We search for the strain along [0001] under uniaxial stress that sets the transverse strain of TiS2 (CdI2 type) to 0.156 % within 0.020 %. Each run uses rev-vdW-DF2 in VASP 6.6.1. Calculations are available only at -2, -1, +1 and +2 %.

The initial setting is +2 %. It yields -0.137 %.

The result to date is too low. The next step follows from the fact that a crystal that is stretched in one direction usually shrinks across it. Setting -1 % gives 0.079 %.

A linear estimate places the target near -2.1 %. The closest available setting is -2 %. The run gives 0.168 %.

The target, 0.156 %, is thus met within the tolerance. In total the search took three runs.

All runs are listed below in the order in which they were made.

| strain (%) | transverse strain (%) |
|---|---|
| 2 | -0.137 |
| -1 | 0.079 |
| -2 | 0.168 |